# Which strain along [010] under uniaxial stress gives AlGa3As3P (Amm2) the wanted uniaxial stress

The aim is the strain along [010] under uniaxial stress at which the uniaxial stress of AlGa3As3P (Amm2) comes to -1.793 GPa, within 0.200 GPa. The runs use PBE in VASP 6.6.1. Only the settings -1.6, -0.8, +0.8 and +1.6 % can be computed.

Run one, at -0.8 %: -0.898 GPa. So far the result is too high. Because more stretching needs more tensile stress, the search moves to -1.6 %. The result there is -1.831 GPa. This is within the tolerance, so the search ends.